# Searching among crystals that contain sodium for a target band gap

We search among 13 crystals that contain sodium for a crystal with a band gap of 3.50 eV, within 0.20 eV. We calculate the band gap for one candidate at a time with HSE06@PBE in GPAW. A preceding relaxation with PBEsol provides the crystal structures used here.

We list the known mean atomic mass of the candidates below.

| candidate | mean atomic mass (u) |
|---|---|
| Cs2NaBiF6 (P4/mmm) | 61.18 |
| Na5Br2Cl3 (Immm) | 38.11 |
| NaSbO3 (P4/mbm) | 38.55 |
| Na3AsS3 (R3c) | 34.30 |
| NaPt2S3 (R-3m) | 84.89 |
| Na3YCl6 (R-3) | 37.06 |
| Na3ClF2 (Immm) | 23.74 |
| RbNa3F4 (Pm-3m) | 28.80 |
| Na3BrO (Pm-3m) | 32.97 |
| NaAgCl2 (P3m1) | 50.44 |
| NaNO3 (R-3c) | 17.00 |
| NaLiTa2O6 (P4/mmm) | 48.78 |
| BaNa4S2Br2 (P4/mmm) | 50.36 |

The choice of candidates follows a trend seen in earlier results for crystals that contain sodium. In these, a higher mean atomic mass usually comes with a smaller band gap.

Na3AsS3 comes first, with a calculated band gap of 3.02 eV.

The result lies below the target, which points to RbNa3F4 with its lower mean atomic mass of 28.80 u. It yields 6.82 eV.

A straight line through the last two results puts the target at a mean atomic mass of about 33.61 u. Of the remaining candidates, Na3BrO comes closest (32.97 u) and gives 3.49 eV.

The crystal thus meets the target of 3.50 eV, and no further candidate is needed.